**Finding the strain along [001] under uniaxial stress that gives Mg2PN3 (Cmc2_1) a chosen volume per atom**

Here we look for the strain along [001] under uniaxial stress at which the volume per atom of Mg2PN3 (Cmc2_1) equals 10.557 Å³, within 0.006 Å³, based on N12 calculations in VASP. Runs are available only at the following settings: -0.75, 0, +0.75 and +1.5 %.

The first run, at 0 %, gives 10.479 Å³.

The value so far is too low. Since stretching a crystal usually gives it more volume, the next setting to try is +1.5 %, and it gives 10.555 Å³. This result is close enough to the target of 10.557 Å³, and the search stops after two runs.